Finding the biaxial strain in the (010) plane at which SnPbF4 (C222_1) reaches a target volume per atom

The exercise asked at which biaxial strain in the (010) plane the volume per atom of SnPbF4 (C222_1) reached 17.2 Å³, within 0.1 Å³. Calculations with PET-OMAD-S in UPET 0.3.1 were used to answer it. Calculations were limited to the settings -2, -1, 0, +1 and +2 %.

A first run was made at 0 %. It gave 17.5 Å³.

Given a value that was too high, and given that stretching a crystal usually gives it more volume, the search moved to -2 %. The calculation returned 16.9 Å³.

Treating the last two results as lying on a straight line gave an estimate of about -1.0 %, so the next run was made at -1 %, yielding 17.2 Å³.

The result was close enough to 17.2 Å³, within the tolerance, and the search stopped here.